Target: a mean nearest-neighbour distance of 1.96 Å, within 0.03 Å, among 15 crystals of space group I-42m. Each candidate is calculated in turn with PBEsol in VASP. Each candidate's mean atomic mass is available beforehand, as listed here.

\begin{tabular}{lr}
\hline
candidate & mean atomic mass (u) \\
\hline
BeAg2SnS4 & 59 \\
RbScRu2O6 & 43 \\
AlNi2AgTe4 & 95 \\
Tl2CdGeTe4 & 138 \\
Hf4Si3GeS4 & 83 \\
LaTiAl2O6 & 34 \\
Ga4Sb3As & 90 \\
Mn6Ga2Fe6AsP & 57 \\
CsLuSn2O6 & 64 \\
CdAu2SnS4 & 94 \\
Ga4As3P & 67 \\
CaTi2PbO6 & 44 \\
Na3VO4 & 23 \\
Ag3AsS4 & 66 \\
GaIn3Se4 & 91 \\
\hline
\end{tabular}

Earlier results for crystals of space group I-42m show that those with a higher mean atomic mass mostly have a larger mean nearest-neighbour distance. This guides the choice of candidates. First up is CaTi2PbO6, at 2.07 Å. The value is above target. A lower mean atomic mass should help, so Na3VO4 (mean atomic mass 23 u) was run next and gives 1.94 Å. That matches the target of 1.96 Å, and the search ends after two runs.